Si2N2O (Cmc2_1): search over biaxial strain in the (100) plane for a target density

Target for Si2N2O (Cmc2_1): a density of 2.620 g/cm³, within 0.006 g/cm³. I change the biaxial strain in the (100) plane and calculate each setting with CHGNet 0.3.0 in the chgnet package. The settings open to me are 0, +1, +2 and +3 %, and nothing else.

The first run, at 0 %, gives 2.733 g/cm³. So far the result is too high. I know that stretching a crystal usually lowers its density, so the next setting to try was +2 %. It gave 2.655 g/cm³. By a straight line through the last two results, the target lies at about +2.9 %. I ran the nearest setting, +3 %, and got 2.621 g/cm³. Good enough: the result is within tolerance, and I made three runs in total.